Mean nearest-neighbour distance of Ge (Ia-3) as a function of biaxial strain in the (111) plane

The question addressed here is which biaxial strain in the (111) plane gives Ge (Ia-3) a mean nearest-neighbour distance of 2.3824 Å, with a tolerance of 0.0007 Å. The answer is obtained from Tersoff calculations in LAMMPS. Calculations are available only at the following settings: -3, -2, -1 and 0 %.

A first calculation is carried out at -1 %. It gives 2.3919 Å. With the value too high, the relation that stretching a crystal usually moves its atoms apart determines the side on which to continue. The run at -3 % returns 2.3827 Å. This value agrees with the target of 2.3824 Å within the tolerance, so no further run is required.